# Fe2MoB4 (Immm): setting the mean nearest-neighbour distance by changing the biaxial strain in the (100) plane

For Fe2MoB4 (Immm), the biaxial strain in the (100) plane is changed until the mean nearest-neighbour distance is 1.9488 Å, within 0.0008 Å. All runs are done with PBE in VASP. Only the values 0, +0.75, +1.5 and +2.25 % can be sampled in the calculations.

A first run at 0 % yields 1.9445 Å. The value so far is too low. We know that stretching a crystal usually moves its atoms apart. The next run therefore used +1.5 %. It gave 1.9541 Å. A straight line through the last two runs reaches the target at about +0.67 %. The nearest available setting is +0.75 %, which gives 1.9490 Å. The value is within the tolerance. No further runs are needed. The search took three runs.